# Search for the biaxial strain in the (0001) plane that gives CuRh (WC type) a target strain normal to the plane

The search concerns CuRh (WC type): which biaxial strain in the (0001) plane gives a strain normal to the plane of 1.647 %, within 0.200 %? It is carried out with SCAN in VASP 6.6.1. Runs can be performed at the following settings only: -2, -1, +1 and +2 %.

First, −1 % is tried, giving 0.811 %. The value so far is too low. Since a crystal that is stretched in a plane usually gets thinner across it, −2 % was run next. It gave 1.571 %. This is close enough to the target. The search was completed in two runs.